### BaZrAg2Te4 (Cmm2): volume per atom against pressure

Target: a volume per atom of 32.6 Å³ for BaZrAg2Te4 (Cmm2), within 0.2 Å³. The pressure is varied in PBE runs with GPAW. Calculations can be done at 0, 1, 2 and 4 GPa and at no other settings.

A first run at 0 GPa yields 35.5 Å³.

The current result is too high. This points to 2 GPa, because pressure lowers the volume per atom, and the run at 2 GPa gives 32.5 Å³.

That is close enough to the target of 32.6 Å³, and the search stops after two runs.